### Finding a crystal with a target substitution energy among lanthanum-doped crystals

Out of 11 lanthanum-doped crystals, which one has a substitution energy of 2.86 eV, to within 0.10 eV? I calculated the candidates one by one with PBE in GPAW.

Earlier calculations give the distance to the site's neighbours for every candidate, listed below.

| candidate | crystal structure | defect | mean distance to neighbours (Å) |
|---|---|---|---|
| SrIn2P2 | P6_3/mmc | La-doped, cell of 30 atoms | 3.03 |
| CaCeZr2O7 | Imma | La-doped, cell of 44 atoms | 2.46 |
| ZrSiC2 | P6_3mc | La-doped, cell of 32 atoms | 2.36 |
| Li | bcc | La-doped, cell of 54 atoms | 3.27 |
| BaCuRuAs2 | I-4m2 | La-doped, cell of 25 atoms | 3.36 |
| SrGe2 | CdI2 type | La-doped, cell of 27 atoms | 3.16 |
| SrGa2 | P6/mmm | La-doped, cell of 24 atoms | 3.43 |
| CeB6 | Pm-3m | La-doped, cell of 28 atoms | 3.03 |
| Ca2Ge | I4/mmm | La-doped, +1.5% biaxial strain in the (001) plane, cell of 24 atoms | 3.13 |
| SrAlGaTe4 | I222 | La-doped, cell of 28 atoms | 3.42 |
| RbCu4S3 | P4/mmm | La-doped, cell of 32 atoms | 3.57 |

Among lanthanum-doped crystals, the earlier results show a trend: a larger distance to the site's neighbours mostly comes with a lower substitution energy. This tells us where to look.

Starting with La-doped RbCu4S3, the calculated substitution energy is -1.44 eV. The value is below the target. A crystal with a smaller distance to the site's neighbours is needed, so I took La-doped ZrSiC2 (distance to the site's neighbours of 2.36 Å), and it gives 2.83 eV. This crystal matches the target within tolerance, which ends the search.